# The electron affinity of films with (11-20) faces and the search for a target value

This part of the report searches 13 films with (11-20) faces for one with an electron affinity of 3.328 eV, within 0.070 eV, and the electron affinity of each candidate is calculated in turn with PBE in Quantum ESPRESSO. For each of the candidates, the band gap had already been calculated previously, and the values are listed below.

| candidate | crystal structure | film | band gap (eV) |
|---|---|---|---|
| HgZnTe2(11-20) | R3m | 9.1 Å | 1.0 |
| Sc2SeC(11-20) | R3m | 5.7 Å | 0.7 |
| Mg2SeS(11-20) | R3m | 10.3 Å | 2.8 |
| LuYO3(11-20) | P3m1 | 5.4 Å | 2.3 |
| BP(11-20) | wurtzite | 8.0 Å | 1.1 |
| Si2GeSn(11-20) | R3m | 8.2 Å, H-capped | 1.1 |
| Al2Ga3P5(11-20) | R3m | 7.8 Å | 1.3 |
| GaInN2(11-20) | R3m | 5.1 Å | 0.6 |
| Al5AsP4(11-20) | R3m | 7.9 Å | 1.3 |
| InAuTe2(11-20) | R3m | 4.6 Å | 1.5 |
| ScGaO3(11-20) | R3c | 10.5 Å | 2.7 |
| AgInTe2(11-20) | R3m | 7.0 Å | 0.5 |
| BN(11-20) | wurtzite | 8.9 Å | 3.8 |

Since earlier results for films with (11-20) faces show that a larger band gap generally comes with a smaller electron affinity, this was used as a guide in the search.

I started with Al2Ga3P5(11-20), and its electron affinity comes out as 4.199 eV. Since the result is too high, I chose a crystal with a larger band gap next, namely ScGaO3(11-20) (2.7 eV), and it gives 4.117 eV. As this is too high, a crystal with a larger band gap was needed, so BN(11-20) (band gap of 3.8 eV) came next and gave 2.799 eV. Since the result is too low, I chose a crystal with a smaller band gap next, namely Mg2SeS(11-20) (2.8 eV), and it gives 3.320 eV. As this falls within the allowed deviation from 3.328 eV, this crystal is the one that was sought, and the search stopped here.